**Crystals of 5 elements: screening for a given formation energy**

Goal: find which of 15 crystals of 5 elements comes to a formation energy of -0.44 eV/atom, within 0.03 eV/atom. I ran PBE+D3(BJ) in GPAW, one candidate after another. Earlier calculations already give the volume per atom for all candidates. Here they are:

\begin{tabular}{lrr}
\hline
candidate & structure & volume per atom (Å³) \\
\hline
Al2AsPSe4S4 & P-4 & 25.3 \\
W3MoTeSe4S3 & Pm & 19.4 \\
PdPtTe2SeS & Pm & 20.8 \\
PtSn2Te3SeS2 & P3m1 & 24.4 \\
Al2Ga9InSe3S9 & P31m & 22.9 \\
VMoTeSeS2 & P3m1 & 18.9 \\
WMoTeSe2S & Pm & 20.4 \\
Ge2Sn2TeSe3S4 & P3m1 & 22.7 \\
TiVWMoS8 & Pmm2 & 17.3 \\
GaGeSnSb3Te8 & Pm & 28.7 \\
Al5Ga3Te2Se3S3 & P3m1 & 24.7 \\
TiNbReWS8 & Pmm2 & 17.6 \\
Bi4AsTe3SeBr & Cm & 31.2 \\
Al6Ga2Te2Se3S3 & P3m1 & 24.7 \\
Bi3SbTe3SeS2 & Cm & 29.6 \\
\hline
\end{tabular}

I chose the next candidate using a trend from earlier results for crystals of 5 elements: where the volume per atom is larger, the formation energy is mostly higher as well.

I began with Bi4AsTe3SeBr and got -0.25 eV/atom. To bring the value down I chose GaGeSnSb3Te8, with a smaller volume per atom (28.7 Å³). It gives -0.08 eV/atom. The result for GaGeSnSb3Te8 moved away from the target, against the rule of thumb, so volume per atom is not all that counts. I continued the search. Since the result is above the target, I picked Al2Ga9InSe3S9, with a smaller volume per atom of 22.9 Å³. Its result is -0.71 eV/atom. Linear estimate: volume per atom of about 25.4 Å³. Nearest candidate left: Al2AsPSe4S4 (25.3 Å³), result -0.43 eV/atom. That matches the target of -0.44 eV/atom within the tolerance, so this crystal is the one, found after four runs.